# Tuning the effective hole mass of La3Ti2N3O4 (I-4m2) by varying the biaxial strain in the (001) plane

We sought the biaxial strain in the (001) plane at which the effective hole mass of La3Ti2N3O4 (I-4m2) reaches 0.59 mₑ, within 0.01 mₑ. The effective hole mass was calculated with PBEsol in VASP 6.6.1. Only -4.5, -3, -1.5 and 0 % are available as settings for the runs.

The first run, at 0 %, gives 0.57 mₑ. The result of the first run was too low. That run used a setting at the end of the range, so only one side was left to search. With -1.5 %, the value was 0.59 mₑ. The search stops here, since the result matches 0.59 mₑ within the tolerance.